Calculations with PBE in the unnamed code are used to find the share of Bi replaced by Sc at which the lattice parameter c of Bi2SeO2 (I4/mmm) comes to 11.74 Å, within 0.05 Å. For this question, results can be obtained at 0, 25, 50, 75 and 100 % only.

A first run was made at 100 %, giving 11.40 Å. Since the first run, at an extreme setting, gave a value that was too low, the settings on one side only are left. The next run is made with 50 %, giving 12.03 Å. Drawing a straight line through the last two results gives about 73 % for the target. At 75 %, the nearest setting available, 11.74 Å was found. As the target is reached within the tolerance, the search is stopped. Three runs were made in all.